The aim is to identify which of 11 crystals of two elements has a minimum direct gap of 1.4 eV, to within 0.2 eV. The minimum direct gap is calculated with PBE+D4 in VASP, one candidate at a time.

The mean nearest-neighbour distance of each candidate is known from earlier calculations and is listed in the following table.

| candidate | mean nearest-neighbour distance (Å) |
|---|---|
| Rb2S (antifluorite) | 3.37 |
| SiO2 (P3_221) | 1.62 |
| MgI2 (R-3m) | 2.91 |
| SiC (P6_3mc) | 1.88 |
| CdTe (wurtzite) | 2.82 |
| ZnSe (P4/nmm) | 2.52 |
| SiC (wurtzite) | 1.88 |
| InP (zinc blende) | 2.55 |
| BN (zinc blende) | 1.56 |
| HgTe (P3_221) | 2.76 |
| ZnTe (zinc blende) | 2.64 |

As earlier results for crystals of two elements show, those with a larger mean nearest-neighbour distance mostly have a smaller minimum direct gap, and this relationship informs the order in which candidates are examined.

For SiC (wurtzite), the first crystal considered, the minimum direct gap comes out as 4.0 eV. The result is above the target, which points to a crystal with a larger mean nearest-neighbour distance. For InP, with a mean nearest-neighbour distance of 2.55 Å, the value obtained is 0.6 eV. Drawing a straight line through the two most recent results, the target corresponds to a mean nearest-neighbour distance of roughly 2.39 Å. Among the candidates left, ZnSe, with 2.52 Å, lies closest, and its calculation gives 1.6 eV. As this value is within the tolerance of the target, the search is concluded, and this crystal is the one sought.